Poisson's ratio of YNiSb (half-Heusler) as a function of share of Ni replaced by Pt

For YNiSb (half-Heusler), the Poisson's ratio is to be brought to 0.280, within 0.002, by choice of share of Ni replaced by Pt. Each run is a calculation with r2SCAN+rVV10 in the unnamed plane-wave code. The set of settings for which results can be obtained is limited to 0, 25, 50, 75 and 100 %.

Starting at 50 % gives 0.269. Too low, direction unknown. Second run at 100 %: 0.290. A line through the last two points meets the target at about 76 %. The run at 75 %, the nearest setting, yields 0.279. This meets the target: at 75 %, the value is 0.279. The search took three runs.